The goal is to find the biaxial strain in the (001) plane that gives Si2SnO6 (C222) a mean nearest-neighbour distance of 1.671 Å, within 0.001 Å. Calculations with PET-OMat-S in UPET 0.3.1 are used for this. Results can be computed for 0, +1.5, +3 and +4.5 %, but not for any other setting.

At 0 %, the first run gives 1.661 Å. So far the result is too low. Since stretching a crystal usually moves its atoms apart, the next setting should be +1.5 %. The run with +1.5 % gives 1.665 Å.

The result is closer to the target, but not close enough. I continued in the same direction to +4.5 %. There the result is 1.672 Å. This result is within the tolerance of the target. The search ends here.